The aim is to find the strain along [111] under uniaxial stress at which GaSb (zinc blende) has a mean nearest-neighbour distance of 2.632 Å, to within 0.002 Å. I use LDA in VASP. I can run calculations only at the following settings: -3, -1.5, 0, +1.5 and +3 %.

Starting at 0 %, I get 2.622 Å. My current result is too low, and stretching a crystal usually moves its atoms apart. I therefore chose +3 % and obtained 2.631 Å. It matches the target of 2.632 Å within the tolerance. Search complete.